Control of the mean nearest-neighbour distance of In7Cu2Ag2Au (P2) by the biaxial strain in the (001) plane

At which biaxial strain in the (001) plane does the mean nearest-neighbour distance of In7Cu2Ag2Au (P2) reach 2.78 Å, within 0.01 Å? r2SCAN calculations in VASP 6.6.1 answer this. Calculations are available only at the following settings: -3, -2, -1 and 0 %.

A first run is made at -3 %. It gives 2.75 Å. Because stretching a crystal usually moves its atoms apart and the value so far is too low, -1 % is the setting to try next. It gives 2.78 Å. This is within the tolerance, which ends the search after two runs.